We want the shear strain between [001] and [010] at which GaAl3As4 (Cm) has a band gap of 1.77 eV, within 0.01 eV. The calculations for this are done with GLLB-SC in GPAW. Before these calculations, the crystal structures had been relaxed with a different method, r2SCAN. We can only run the calculations at the following settings: 0, +1.5, +3 and +4.5 %. Values in between are not available.

At +4.5 %, the first calculation gives 1.63 eV.

Here is what we know so far: the first run used the end of the range, and its value is too low. The remaining settings all lie on one side of it. Trying +3 % next, we get 1.71 eV.

If we draw a straight line through the last two results, it hits the target at about +1.9 %. We run the nearest available setting, +1.5 %, and get 1.78 eV.

We have hit the target of 1.77 eV closely enough, so no more runs are needed. In total the search took three runs.